**Finding the biaxial strain in the (0001) plane that gives CaZn2Sb2 (P-3m1) the wanted mean nearest-neighbour distance**

The question addressed here is at which biaxial strain in the (0001) plane the mean nearest-neighbour distance of CaZn2Sb2 (P-3m1) reaches 2.7589 Å, within 0.0010 Å, and calculations with the unnamed plane-wave code at the r2SCAN+D4 level are used to answer it. Because runs can be performed only at -1.5, -1, -0.5 and 0 %, the discussion that follows is confined to these settings.

The first run, at 0 %, gives 2.7826 Å. The result so far was too high, and since stretching a crystal usually moves its atoms apart, the next run used -0.5 %, which gave 2.7744 Å. A linear estimate based on the two latest runs gives roughly -1.45 %, and the calculation at the closest available setting, -1.5 %, returns 2.7583 Å. This lies within the tolerance, and the search ended there.